# Tuning the in-plane stress of YAl3O6 (C2/m) by biaxial strain in the (001) plane

The aim is to find the biaxial strain in the (001) plane that brings the in-plane stress of YAl3O6 (C2/m) to 2.293 GPa, within 0.500 GPa. Each run is a MACE-MPA-0 calculation in MACE 0.3.16. For reference, the available settings are -1.5, -0.75, +0.75 and +1.5 %, and no others.

We begin at +1.5 %, which gives 4.767 GPa.

It is known that more stretching needs more tensile stress. With the current value too high, the next setting to try is -0.75 %, which yields -2.527 GPa.

From the last two runs, a linear estimate gives roughly +0.74 %. The next run is at +0.75 %, the nearest available setting, with a result of 2.431 GPa.

With this, the target of 2.293 GPa is reached within the tolerance, and no further runs are needed.

For reference, the runs above are collected below in the order they were made.

```
strain (%)  in-plane stress (GPa)
1.5                         4.767
-0.75                      -2.527
0.75                        2.431
```